Screening boron-doped crystals for a target change in volume per atom

Goal: a change in volume per atom of 0.967 %, within 0.200 %, among 10 boron-doped crystals. Method MACE-MPA-0, program MACE 0.3.16, one crystal per run.

Candidates with their distance to the site's neighbours, as calculated before:

| candidate | crystal structure | defect | mean distance to neighbours (Å) |
|---|---|---|---|
| Si2GeC | P6_3mc | B-doped, cell of 32 atoms | 1.9909 |
| SiO2 | P4_12_12 | B-doped, cell of 24 atoms | 1.4690 |
| NbVC2 | P-6m2 | B-doped, cell of 36 atoms | 2.1889 |
| ZrN | rock salt | B-doped, cell of 32 atoms | 2.3335 |
| Ga2CuSiN4 | P-6m2 | B-doped, cell of 32 atoms | 2.0277 |
| GaAs | zinc blende | B-doped, cell of 32 atoms | 2.2024 |
| MgHfSi2O7 | C2 | B-doped, cell of 33 atoms | 1.4937 |
| ZnAg2GeSe4 | I-4 | B-doped, cell of 40 atoms | 2.1073 |
| SiGe6C | P3m1 | B-doped, cell of 32 atoms | 2.0877 |
| BeO | P4_2/mnm | B-doped, cell of 32 atoms | 1.5034 |

Guide for the search: in earlier results for boron-doped crystals, change in volume per atom mostly rises with distance to the site's neighbours, a larger distance to the site's neighbours going with a larger change in volume per atom.

Run 1, B-doped NbVC2: change in volume per atom 0.584 %. Below target, so larger distance to the site's neighbours next: B-doped GaAs, distance to the site's neighbours 2.2024 Å, gives −2.657 %. Away from the target with B-doped GaAs, contrary to what distance to the site's neighbours suggested. Continuing the search. To bring the result up, B-doped ZrN is calculated next, with a larger distance to the site's neighbours of 2.3335 Å. It gives 0.883 %. That meets the target of 0.967 %, so this crystal is the one looked for. Stopped after three runs.